This search covers 10 crystals of space group Amm2 that contain tin. The target is a shear modulus of 47.92 GPa, within 1.00 GPa. PET-MAD-S 1.6 calculations in UPET are run for one candidate at a time.

For each candidate, the mean nearest-neighbour distance is already available from earlier calculations. These values are collected in the following table.

| candidate | mean nearest-neighbour distance (Å) |
|---|---|
| Si14GeSn | 2.3687 |
| Si8GeSn6C | 2.3548 |
| Ge4SnPb3 | 2.7130 |
| Si22SnC | 2.2600 |
| InAg7Au2Sn2 | 2.9127 |
| Si5Sn | 2.3851 |
| In2Ag7Au2Sn | 2.9110 |
| GeSn4C3 | 2.2525 |
| CdCu2SnSe2S2 | 2.3896 |
| SiGe4SnPb2 | 2.5632 |

For crystals of space group Amm2 that contain tin, earlier results link the mean nearest-neighbour distance and the shear modulus. Where the mean nearest-neighbour distance is larger, the shear modulus is mostly lower. This guides the selection.

1. The search begins with Si14GeSn, which gives a shear modulus of 50.57 GPa.
2. Too high, so we move to a larger mean nearest-neighbour distance. The candidate is CdCu2SnSe2S2, at 2.3896 Å. The calculation yields 22.16 GPa.
3. The target is higher than this result. A candidate with a smaller mean nearest-neighbour distance is therefore chosen. Si5Sn, at 2.3851 Å, gives 47.38 GPa.

This crystal meets the requirement. The search ends after three runs.